## Minimum direct gap among crystals that contain zirconium

Among 10 crystals that contain zirconium, one is sought whose minimum direct gap equals 2.9 eV, to within 0.1 eV. Candidates are calculated one after another with rVV10, using VASP 6.6.1. The atomic positions and cell shapes were taken from earlier relaxations carried out with PBE. The table below gives the mean atomic mass, known in advance, for every candidate.

| candidate | mean atomic mass (u) |
|---|---|
| Sr2ZrTiO6 (Pmm2) | 41.03 |
| ZrO2 (P4_2/nmc) | 41.07 |
| ZrTiPb2O6 (Pmm2) | 64.95 |
| Ba2ZrTiO6 (Pmm2) | 50.97 |
| ZrTiSn2O6 (Pmm2) | 47.25 |
| ZrTi3O8 (Cm) | 30.23 |
| Sr2Zr2Se5O (Amm2) | 76.85 |
| NaLi2ZrCuSe4 (P-42m) | 56.39 |
| ZrSiC2 (P6_3mc) | 35.83 |
| ZrCdB2O6 (R-3) | 32.12 |

In crystals that contain zirconium, a higher mean atomic mass has usually been associated with a smaller minimum direct gap. This observation, limited to crystals that contain zirconium, guides the order in which candidates are examined.

The first candidate is Sr2Zr2Se5O, and its minimum direct gap comes out at 0.4 eV. Because this value is below the target, the next calculation concerns ZrTiSn2O6, whose mean atomic mass is lower, at 47.25 u. It returns 1.7 eV. The value lies below the target. The next candidate is therefore ZrSiC2, with a lower mean atomic mass of 35.83 u, and its calculation yields 0.7 eV. For ZrSiC2, the result moved away from the target in spite of the rule of thumb. Evidently the mean atomic mass is not all that matters, and further candidates are considered. As the result is too low, ZrTi3O8 is chosen next, its mean atomic mass of 30.23 u being lower. It produces 2.9 eV. The value lies within the tolerance of the target, and the crystal sought has been identified after four runs.